**Finding a crystal with a chosen electron affinity among films that contain silicon**

Which of these 11 films that contain silicon has an electron affinity of 4.4 eV, within 0.1 eV? We calculate the electron affinity with WC in SIESTA 5.4.2, one candidate at a time.

Earlier calculations provide the band gap for all candidates, listed here.

```
candidate       crystal structure                               film  band gap (eV)
Si3N4(0001)                P6_3/m                              5.8 Å          2.210
Si3Sn(100)                 Pmn2_1                    8.1 Å, H-capped          1.099
SiGe(110)             zinc blende                    6.0 Å, H-capped          1.550
Si7C(11-20)                  P3m1                              7.3 Å          0.414
Y2Si3N4O3(100)            P-42_1m                              3.8 Å          2.691
Si3F(111)                       –   10 Å, H-capped, F at the surface          0.832
Si3H(111)                       –   10 Å, H-capped, H at the surface          1.051
SiGe2Sn(11-20)                R3m                    4.1 Å, H-capped          1.913
Si3Br(111)                      –  10 Å, H-capped, Br at the surface          0.793
SnSiO4(010)                  Cmmm                             12.9 Å          1.160
Si3Cl(111)                      –  10 Å, H-capped, Cl at the surface          0.860
```

We can use what is known about films that contain silicon. In earlier results, those with a larger band gap mostly had a smaller electron affinity, and we choose the next candidate accordingly.

The first candidate is Si3H(111), and its electron affinity comes out as 3.8 eV. We fell short, so next comes Si3Br(111), whose band gap of 0.793 eV is smaller. Its result is 4.4 eV. This crystal is the one we were looking for, since its result lies within the tolerance of the target.